Crystals that contain boron screened by formation energy

rev-vdW-DF2 calculations in CP2K 2026.2, done one candidate at a time, are used to find which of 11 crystals that contain boron has a formation energy within 0.10 eV/atom of 0.44 eV/atom.

The following table collects the volume per atom of the candidates, as obtained in earlier calculations.

| candidate | volume per atom (Å³) |
|---|---|
| Al3GaInB3N8 (Pm) | 9.4 |
| MgB2 (P6/mmm) | 9.7 |
| Al2BAsN2 (I-4m2) | 12.3 |
| Al2B2SbN3 (P-6m2) | 14.3 |
| B2SbN (P-6m2) | 15.6 |
| HgGeB2C (Pmn2_1) | 15.0 |
| LiBS2 (I-42d) | 14.7 |
| HgSnB2C (Pmn2_1) | 16.2 |
| TiTaVB3 (Imm2) | 11.1 |
| Al2B2AsN3 (P-6m2) | 15.7 |
| HgSiB2C (Pmn2_1) | 13.8 |

The choice is guided by earlier results for crystals that contain boron, in which a larger volume per atom mostly goes with a higher formation energy. TiTaVB3 is the first candidate. Its result is −0.54 eV/atom. The result lies below the target, so we pick HgSiB2C, whose volume per atom of 13.8 Å³ is larger. Its result is 0.47 eV/atom. This crystal meets the target within the tolerance, and no further candidates need to be checked.